Identifying a crystal with a specified electron affinity among single layers

Among 9 single layers, we searched for one with an electron affinity of 2.561 eV to within 0.060 eV. Each candidate was calculated in turn with PBE as implemented in CP2K.

For each candidate, the band gap has been calculated previously. The values are collected below.

\begin{tabular}{lr}
\hline
candidate & band gap (eV) \\
\hline
AgPb4ClO4 & 2.74 \\
Ge4TeSe3 & 1.02 \\
Sc2CdSe4 & 1.37 \\
P2Te2S & 0.73 \\
NaAlI4 & 1.84 \\
GaN & 2.11 \\
AsTeCl & 1.62 \\
YClO & 5.04 \\
W3Te2S4 & 1.48 \\
\hline
\end{tabular}

Among single layers, a larger band gap mostly goes with a smaller electron affinity, according to earlier results. We use this to guide the search. The first candidate was NaAlI4, with an electron affinity of 4.157 eV. The value was too high. The next candidate, YClO, has a larger band gap of 5.04 eV, and it gave 2.542 eV. It is therefore the crystal that was looked for. The search required two runs.